**TaCrP8 (C2): determination of the biaxial strain in the (001) plane required for a specified volume per atom**

The task is to find the biaxial strain in the (001) plane at which the volume per atom of TaCrP8 (C2) reaches 16.378 Å³, to within 0.050 Å³. Calculations with PBEsol in SIESTA 5.4.2 are used to answer it. The settings that can be calculated are -2, -1, 0, +1 and +2 %. Values in between cannot be run.

The first run, at +1 %, gives 16.129 Å³. Because stretching a crystal usually gives it more volume, a value that is too low points towards +2 %. That setting is run next and yields 16.400 Å³. This is within tolerance of the target, so the search ends after two runs. An interpolation between the results places an exact 16.378 Å³ at about +1.92 %.